## Selecting from crystals of space group C2 by minimum direct gap

Among 9 crystals of space group C2, we look for one with a minimum direct gap of 1.85 eV within 0.10 eV. WC calculations in GPAW handle one candidate after the other. The crystal structures come from an earlier relaxation with r2SCAN. The mean atomic mass is available in advance for every candidate and appears in the table below.

\begin{tabular}{lr}
\hline
candidate & mean atomic mass (u) \\
\hline
Li4HfCO6 & 26 \\
Li4TiCO6 & 15 \\
AlGaCdTe2S2 & 75 \\
Ga5As2P3 & 59 \\
Li2TaNbO6 & 38 \\
Sc3Al2InN6 & 32 \\
Zr3Si3N8 & 34 \\
AlInCdTe2S2 & 82 \\
Hf3Si3N8 & 52 \\
\hline
\end{tabular}

Among crystals of space group C2, a higher mean atomic mass mostly goes with a smaller minimum direct gap, according to earlier results. The search uses this to pick candidates.

The first candidate is Ga5As2P3, with a minimum direct gap of 1.22 eV. That is too low, so the next candidate has a lower mean atomic mass: Hf3Si3N8, at 52 u. It gives 1.80 eV. The result falls within the tolerance of the target, so this crystal is the one sought, found after two runs.